Here the biaxial strain in the (111) plane is varied until the maximum zone-centre phonon frequency without LO shift of Li2O (antifluorite) lies within 3.00 cm⁻¹ of 619.69 cm⁻¹. Every run uses rigid-ion Morse and the program LAMMPS 22 Jul 2025. The calculations can be carried out only at the following settings: -2, -1, 0, +1 and +2 %.

The first run, at 0 %, gives 561.24 cm⁻¹.

This is too low, and a single run cannot tell us which way to go, so a second run is made at -1 %. It gives 591.07 cm⁻¹.

A straight line through the last two runs reaches the target at about -2.0 %. The nearest available setting is -2 %, which gives 619.32 cm⁻¹.

That result is close enough to the target of 619.69 cm⁻¹, and the search ends after three runs.